Using VASP 6.6.1 with PBE, I determine at which strain along [001] under uniaxial stress the uniaxial stress of Si4Ge3SnC2 (Cm) is -2.282 GPa, to within 0.400 GPa. I can run the calculations only at the following settings: -2, -1, +1 and +2 %.

Run 1 is at +1 %. It gives 2.018 GPa. The result so far is too high. Since more stretching needs more tensile stress, I move to -1 %, which gives -2.092 GPa. This is within the tolerance, so I stop here.